I want to know at which strain along [001] under uniaxial stress the transverse strain of SrSnO3 (cubic perovskite) comes to 0.474 %, within 0.050 %. To find out, I run rigid-ion Morse calculations in LAMMPS 22 Jul 2025. The settings at which I am able to carry out runs are -2, -1, +1 and +2 %.

My first run is at +2 %. The result is -0.452 %. My result is too low at this point. Since a crystal that is stretched in one direction usually shrinks across it, the next setting should be +1 %. It gives -0.231 %. From the last two runs, a straight line suggests about -2.2 %. I take -2 %, the nearest available setting, which gives 0.490 %. The result is close enough to the target, so I end the search after three runs.